Finding the biaxial strain in its plane that gives Ge2NCl (single layer) a target electron affinity

For Ge2NCl (single layer), we search for the biaxial strain in its plane that gives an electron affinity of 4.09 eV within 0.01 eV, using PBE in ABINIT. Runs exist only at the following settings: -1, 0, +1 and +2 %.

The search begins at 0 %, which gives 4.04 eV. The value lies below the target. A single run cannot tell the direction, so we try -1 % next and obtain 4.09 eV. The result is close enough to the target, and no further run is needed.